This section records a search for the strain along [0001] under uniaxial stress that brings the mean nearest-neighbour distance of GaN (wurtzite) to 1.9444 Å, with a tolerance of 0.0007 Å. All runs use PET-OMAD-S in UPET. Calculations are available only at the following settings: -2, -1, 0, +1 and +2 %.

At 0 %, the first run yields 1.9462 Å. As the result to date is too high, and because stretching a crystal usually moves its atoms apart, the search moves to −2 %. This gives 1.9354 Å.

The results at −2 % and 0 % lie on either side of the target. A run at −1 %, between them, gives 1.9440 Å. As this falls within the tolerance, the search is complete. Between the runs, interpolation puts exactly 1.9444 Å at about −0.82 %.